For SiGe6Pb (Amm2), the strain along [010] under uniaxial stress is sought at which the uniaxial stress comes to 1.36 GPa, with a tolerance of 0.10 GPa. Each run is a PBE calculation in VASP. Calculations are available only at -1.6, -0.8, +0.8 and +1.6 %.

Beginning at −1.6 %, the calculation returns −1.48 GPa. It is known that more stretching needs more tensile stress. Given a result that is too low, the search continued with +0.8 %, which gave 0.66 GPa. A straight line through the previous two results crosses the target at about +1.59 %. Taking the nearest available setting, +1.6 %, yields 1.30 GPa. This lies within the tolerance, and the search ends after three runs.